Tuning the minimum direct gap of NaNbO3 (R3m) by biaxial strain in the (0001) plane

For NaNbO3 (R3m), we seek the biaxial strain in the (0001) plane at which the minimum direct gap equals 4.998 eV within 0.005 eV, using G0W0@PBEsol calculations in VASP. These calculations start from structures that had already been relaxed with r2SCAN. For reference, the available settings are 0, +0.8, +1.6 and +2.4 %, and no others.

Starting at 0 %, the calculation gives 4.938 eV.

Since the first run already used the outermost setting and fell short, only one side of the range is left to try. With +1.6 %, the value comes out at 5.008 eV.

The results at 0 % and +1.6 % fall on either side of the target. A run at +0.8 %, in between, gives 4.982 eV.

The search stops here with no setting found. The target of 4.998 eV falls between the results for the neighbouring settings +0.8 % and +1.6 %, but both miss the tolerance. The closest result is 5.008 eV, for +1.6 %. Between them, a straight line reaches the target at about +1.29 %.